# Screening crystals that contain gallium for a target minimum direct gap

This search looks for a crystal with a minimum direct gap of 0.725 eV, within 0.100 eV, among 11 crystals that contain gallium. Each candidate in turn gets an SCAN calculation in GPAW. The crystal structures come from a prior relaxation with PBEsol. The table below lists the known mean atomic mass for every candidate.

\begin{tabular}{lr}
\hline
candidate & mean atomic mass (u) \\
\hline
GaAlSb2 (P-4m2) & 85.1 \\
AlGaSe3 (R32) & 66.7 \\
Al2Ga4As5P (P3m1) & 61.5 \\
Al2GaN3 (P3m1) & 27.6 \\
Ga2In4As3P3 (Cm) & 76.4 \\
Y2GaN3 (P3m1) & 48.3 \\
Ga2AsP (R3m) & 61.3 \\
AlGaIn2O6 (P-6m2) & 42.2 \\
NbGaO4 (C2/m) & 37.8 \\
AlGaB2As4 (P-42m) & 52.3 \\
AlGaO3 (R32) & 28.9 \\
\hline
\end{tabular}

Among crystals that contain gallium, a higher mean atomic mass mostly goes with a smaller minimum direct gap, according to earlier results. The search uses this to choose among the candidates.

The first candidate is AlGaB2As4, with a minimum direct gap of 0.952 eV.

Too high, so we turn to Ga2AsP, whose mean atomic mass of 61.3 u is higher. It gives 1.411 eV.

The result for Ga2AsP increases the distance to the target, against expectation from its mean atomic mass. The search proceeds with other candidates. To bring the result down toward the target, we choose a higher mean atomic mass: AlGaSe3 with 66.7 u, giving 0.665 eV.

That identifies the crystal in question, which ends the search after three runs.